Among 17 crystals that contain sulfur, we search for one with a minimum direct gap of 0.482 eV within 0.050 eV, calculating each candidate separately with PBEsol in GPAW 26.7.0. Before starting, we collect the formation energy of each candidate from earlier calculations in a table.

<table>
<tr><th>candidate</th><th>structure</th><th>formation energy (eV/atom)</th></tr>
<tr><td>KPt2S3</td><td>R-3m</td><td>-0.71</td></tr>
<tr><td>MgHg2PbS4</td><td>P3m1</td><td>-0.52</td></tr>
<tr><td>MgCd2S3</td><td>Pmn2_1</td><td>-0.90</td></tr>
<tr><td>MgTiBi2S6</td><td>R3</td><td>-0.85</td></tr>
<tr><td>Mg3HgSeS3</td><td>Pm</td><td>-1.09</td></tr>
<tr><td>Ba2SO</td><td>R-3m</td><td>-2.26</td></tr>
<tr><td>ZrSiS4</td><td>I4_1/amd</td><td>-1.08</td></tr>
<tr><td>K3SbS4</td><td>I-43m</td><td>-0.91</td></tr>
<tr><td>Ba4Se3S</td><td>Pm-3m</td><td>-2.06</td></tr>
<tr><td>Li6SeS2</td><td>I4/mmm</td><td>-1.31</td></tr>
<tr><td>Cs2SI3Br3</td><td>R3m</td><td>-0.96</td></tr>
<tr><td>Zn2CdS3</td><td>Cmc2_1</td><td>-0.76</td></tr>
<tr><td>Ba3Pb3P4S16</td><td>C2/m</td><td>-0.83</td></tr>
<tr><td>NaIn2AgS4</td><td>C2/m</td><td>-0.63</td></tr>
<tr><td>Na2CdSnSe3S</td><td>Cm</td><td>-0.69</td></tr>
<tr><td>ZnCd3S4</td><td>Cm</td><td>-0.67</td></tr>
<tr><td>YAlS3</td><td>R32</td><td>-1.52</td></tr>
</table>

Here we rely on earlier results for crystals that contain sulfur, in which a higher formation energy mostly goes together with a smaller minimum direct gap. For YAlS3, the first candidate, the result is 1.792 eV. To bring the value down, MgHg2PbS4 is calculated (formation energy -0.52 eV/atom, higher): 0.504 eV. This is the crystal we were looking for, so the search ends.